The effective electron mass of ZrSi2SnO8 (Immm) is to be brought to 0.46 mₑ, within 0.02 mₑ, by adjusting the biaxial strain in the (001) plane. Each setting is calculated with PBEsol using VASP 6.6.1. Calculations are available only at the following settings: -4.5, -3, -1.5 and 0 %.

The first run, at 0 %, gives 0.36 mₑ. The search proceeds to -3 % and obtains 0.45 mₑ. This follows from the first run, made at the edge of the range, having returned too low a value, which left only one side to explore. This is within the tolerance, and the search ends after two runs.